## Finding the biaxial strain in the (0001) plane that gives W4SeS7 (P3m1) a chosen volume per atom

The task was to set the biaxial strain in the (0001) plane so that W4SeS7 (P3m1) had a volume per atom of 17.906 Å³, within 0.030 Å³. Calculations with PET-OMat-S+D3(BJ) in UPET answered it. Runs were possible only at 0, +0.8, +1.6 and +2.4 %.

At +1.6 %, the first run gave 18.352 Å³. The current value was too high. The next step followed from the fact that stretching a crystal usually gives it more volume. We chose +0.8 %. It gave 18.130 Å³. From the last two runs, a straight line gave about -0.01 %. We took 0 %, the closest available. It gave 17.906 Å³. That met the tolerance. The search was over after three runs.